# Finding a target Debye temperature among crystals of space group P2/c

The task is to find which of 10 crystals of space group P2/c has a Debye temperature of 170 K, within 10 K. We calculate the Debye temperature one candidate at a time with PBEsol in VASP. Earlier calculations supply the mean nearest-neighbour distance for every candidate. The table collects these values.

```
candidate,mean nearest-neighbour distance (Å)
NbAlO4,1.893
NbGaO4,1.920
ZnOsO4,1.903
NbInO4,1.954
ZnWSe4,2.435
ZnTeO4,1.930
ZnWS4,2.280
YTaS4,2.436
ScNbO4,1.940
ZnWO4,1.881
```

The choice draws on earlier results for crystals of space group P2/c: where the mean nearest-neighbour distance is larger, the Debye temperature is mostly lower.

First, ZnWO4 yields 404 K.

The result exceeds the target. We move to a larger mean nearest-neighbour distance and take ZnWSe4 (2.435 Å), which yields 177 K.

The result lies within the tolerance, so this is the crystal we look for, found after two runs.